**Target in-plane stress for K2LiVS4 (Fddd): search over biaxial strain in the (001) plane**

For K2LiVS4 (Fddd), the biaxial strain in the (001) plane is varied until the in-plane stress comes to 0.67 GPa within 0.08 GPa. Runs use VASP with PBEsol. Only the settings -2, -1, +1 and +2 % are available for runs.

The search starts at +1 % with a result of 0.36 GPa. The value is too low, and more stretching needs more tensile stress. The next setting is therefore +2 %, with a result of 0.68 GPa. The result lies within the tolerance of the target, and the search stops after two runs. An exact value of 0.67 GPa would lie at about +1.97 %, by interpolation.